### Search for the biaxial strain in the (0001) plane that gives NaInS2 (R-3m) a target minimum direct gap

The question is at which biaxial strain in the (0001) plane the minimum direct gap of NaInS2 (R-3m) reaches 1.742 eV, within 0.030 eV. Calculations with LDA in Elk answer it. The geometries come from a prior relaxation with PBEsol. Calculations can be performed at 0, +1, +2 and +3 % and at no other setting.

Run 1: +3 %. Result: 1.677 eV.

Step one took the extreme setting. The value came out too low. This leaves settings on a single side. +1 % is chosen next. The result is 1.860 eV.

The last two results define a straight line. It meets the target near +2.3 %. The next run is at +2 %, the nearest available setting, and gives 1.851 eV.

The search ends without a match. The target, 1.742 eV, falls between the results for +2 % and +3 %. These two settings are adjacent. Neither lies within the tolerance. The best result is 1.677 eV, obtained with +3 %. Interpolating linearly gives about +2.6 %.